A target volume per atom among crystals that contain niobium

The aim is to find, among 13 crystals that contain niobium, a crystal whose volume per atom is 19.1 Å³ within 0.6 Å³. Each candidate is calculated in turn with rVV10 in VASP 6.6.1. The known mean atomic masses of the candidates are listed below.

| candidate | mean atomic mass (u) |
|---|---|
| NbRu (CsCl type) | 96.99 |
| NbSbSe4 (P-6m2) | 88.43 |
| NbTeSe (P-3m1) | 99.83 |
| Ti2NbSe2S4 (P3m1) | 52.76 |
| NbMoSe3S (P3m1) | 76.30 |
| NbPtSe4 (P2/m) | 100.64 |
| TaNbC (P3m1) | 95.29 |
| Ti2TaNbN4 (Pmm2) | 53.20 |
| NbMoTe4 (P2_1/m) | 116.54 |
| NbWTe4 (P-6m2) | 131.19 |
| NbTe (P-3m1) | 110.25 |
| NbWSe3S (Pmm2) | 90.95 |
| NbO2 (Pa-3) | 41.63 |

For crystals that contain niobium, earlier results show that the volume per atom is mostly larger when the mean atomic mass is higher, so the next candidate is chosen with that in mind.

The search starts with NbWTe4, which gives 27.5 Å³. Since the value is too high, NbSbSe4 follows, with its lower mean atomic mass of 88.43 u. The result is 25.2 Å³. The result is too high. Next is Ti2TaNbN4, whose mean atomic mass is lower at 53.20 u, and it gives 10.4 Å³. The last two results, joined by a straight line, suggest a mean atomic mass of about 73.91 u. Among the remaining crystals, NbMoSe3S at 76.30 u is closest. It gives 21.4 Å³. After four runs, the search ends without a match. The results and the search rule point to a mean atomic mass between 53.20 u and 76.30 u, and none of the remaining untried candidates lies in that range. The closest was NbMoSe3S, with 21.4 Å³.